The minimum direct gap of AlP (zinc blende) as a function of the strain along [110] under uniaxial stress

For AlP (zinc blende), the aim is a minimum direct gap of 3.75 eV, within 0.02 eV, and the quantity to be varied is the strain along [110] under uniaxial stress. The calculations were carried out at the G0W0@PBE level in ABINIT 10.8.3. Structural relaxation had been carried out in advance with PBE. Calculations are, however, available only at 0, +1.2, +2.4 and +3.6 %, so the answer must be drawn from these settings alone.

We begin at 0 %, which gives 3.95 eV. At the extreme setting tried first, the value came out too high. This leaves only the settings on one side of it, and of these +2.4 % is the next to be tried, yielding 3.74 eV. This agrees with the target of 3.75 eV to within the tolerance, and the search ends after two runs. By interpolation, the setting that gives precisely 3.75 eV is about +2.29 %.